Target: a strain normal to the plane of -3.5 % ± 0.3 % for Mg2ZnCdSeS3 (Cm). The setting varied is biaxial strain in the (001) plane, and each run is an r2SCAN calculation in GPAW 26.7.0. The available settings are limited to -2.4, -1.2, +1.2 and +2.4 %.

The search begins at -2.4 %, which yields 3.2 %.

The value so far is too high. Since a crystal that is stretched in a plane usually gets thinner across it, the next run used -1.2 %, which gave 1.6 %.

From a linear estimate the target should lie at roughly +2.6 %. The run is made at +2.4 %, the closest available setting, and returns -3.4 %.

This is within the tolerance of the target, so the search ends here.